Formation energy of Si2GeSn3N8 (Pm) as a function of share of Sn replaced by Hf

The share of Sn replaced by Hf giving Si2GeSn3N8 (Pm) a formation energy of -0.960 eV/atom (within 0.060 eV/atom) is sought. Each run uses PET-OMat-S in UPET 0.3.1. Runs are available only at 0, 33.3, 66.7 and 100 %.

First run at 33.3 % gives -0.490 eV/atom. Above target, direction unknown from one point. Second run at 66.7 % gives -0.786 eV/atom.

A line through the last two results gives about 86 %. Nearest setting is 100 %, result -1.081 eV/atom. Between 66.7 % and 100 %, which are neighbours among the available settings, the result passes -0.960 eV/atom, but neither run is within tolerance. Best available: 100 %, -1.081 eV/atom. Estimated crossing by linear interpolation: about 86 %.

The runs so far are listed below in chronological order.

| share replaced (%) | formation energy (eV/atom) |
|---|---|
| 33.3 | -0.490 |
| 66.7 | -0.786 |
| 100 | -1.081 |